## Biaxial strain in the (0001) plane and the volume per atom of Pd6SiGe2 (P-6)

This part of the data set records a search for the biaxial strain in the (0001) plane that brings the volume per atom of Pd6SiGe2 (P-6) to 14.70 Å³, to within 0.01 Å³, using calculations with r2SCAN in VASP. Runs can be carried out at -3.6, -2.4, -1.2 and 0 % and at no other settings.

A first calculation at 0 % returns 14.85 Å³. The result up to here was too high. Given that stretching a crystal usually gives it more volume, the appropriate next setting was -1.2 %, and it gave 14.79 Å³. Moving in the same direction as before, since the previous step fell short, the next run at -2.4 % yields 14.70 Å³. That result lies close enough to the target of 14.70 Å³, and no further runs were needed.